Mean nearest-neighbour distance among crystals that contain titanium

The task is to find a crystal with a mean nearest-neighbour distance of 2.69 Å, within 0.03 Å, among 13 crystals that contain titanium. The mean nearest-neighbour distance of each candidate is computed separately with r2SCAN in VASP.

The mean atomic mass is already known for each candidate:

```
candidate   structure  mean atomic mass (u)
HfTiN          Pmn2_1                    80
BaZrTiSnO6       P4mm                    49
Ba2ZrTiO6        Pmm2                    51
TiCu2Se3         Imm2                    69
HfTiSi2O8        Pmmm                    34
HfTi2VO8        P-4m2                    38
TiRuBi2O6        R-3m                    66
Ti2GaB       P6_3/mmc                    44
NaLaTi2O6      P4/mmm                    35
Ti2Si3Ge         P2/c                    42
Ti6BC3           Amm2                    33
TiAl3N4         P-43m                    23
TiIr        CsCl type                   120
```

In earlier results for crystals that contain titanium, crystals with a higher mean atomic mass mostly have a larger mean nearest-neighbour distance. This rule, which applies to crystals that contain titanium, directs the search.

A first calculation, for Ba2ZrTiO6, yields a mean nearest-neighbour distance of 2.15 Å. The result falls short of the target. We therefore choose TiIr, whose mean atomic mass is higher (120 u), and obtain 2.69 Å. This is the required crystal. The search took two runs.